Here the task is to find, among 14 crystals of space group I4_1/amd, a crystal with a Young's modulus of 143 GPa, within 10 GPa. The Young's modulus is calculated in UPET with PET-OMat-S, candidate by candidate.

Earlier calculations give the volume per atom of each candidate, as listed below.

| candidate | volume per atom (Å³) |
|---|---|
| SrAg2S2 | 24.5 |
| HfCdN2 | 12.9 |
| Si2Sn | 25.1 |
| YScN2 | 13.2 |
| MoB | 10.4 |
| NiPd | 13.2 |
| Si2Ge | 21.4 |
| HfNiN2 | 10.6 |
| TaVC2 | 10.3 |
| MnB | 8.3 |
| BiO2 | 18.2 |
| ZrO2 | 14.6 |
| Ge | 19.3 |
| SrSi2 | 23.0 |

Since earlier results for crystals of space group I4_1/amd mostly pair a larger volume per atom with a lower Young's modulus, the candidates are chosen accordingly.

TaVC2 is taken first, with a result of 449 GPa. This is too high, so a crystal with a larger volume per atom comes next: SrAg2S2, with a volume per atom of 24.5 Å³. It gives 41 GPa. The last two results, joined by a straight line, point to a volume per atom of about 20.9 Å³. The next candidate is Si2Ge, whose volume per atom of 21.4 Å³ comes closest, and it gives 134 GPa. The value matches 143 GPa within the tolerance, so this is the crystal sought.